## Matching a target density within crystals with the antifluorite structure

Which of 15 crystals with the antifluorite structure comes to a density of 5.034 g/cm³, give or take 0.300 g/cm³? To find out, HSE06 calculations in the unnamed plane-wave code are run for one candidate at a time.

The following table lists the candidates with the mean atomic mass of each, taken as known.

| candidate | mean atomic mass (u) |
|---|---|
| In2Au | 142.20 |
| Co2B | 42.89 |
| Li2O | 9.96 |
| Cd2Pt | 139.97 |
| Cu2O | 47.70 |
| In2Pt | 141.57 |
| In2Ag | 112.50 |
| Mg2C | 20.21 |
| Al2Ni | 37.55 |
| In2Pd | 112.02 |
| Sn2C | 83.14 |
| Mg2Si | 25.56 |
| Cd2Si | 84.30 |
| Be2Si | 15.37 |
| Zn2Si | 52.95 |

Among crystals with the antifluorite structure, a higher mean atomic mass has generally gone together with a higher density in earlier results, which helps to decide which candidate to try.

The crystal Cd2Pt comes first, and its density turns out to be 10.592 g/cm³. The value is too high, which points to a lower mean atomic mass. The next choice, Zn2Si at 52.95 u, yields 5.116 g/cm³. This meets the target of 5.034 g/cm³ within the tolerance, so this crystal is the match, after two runs.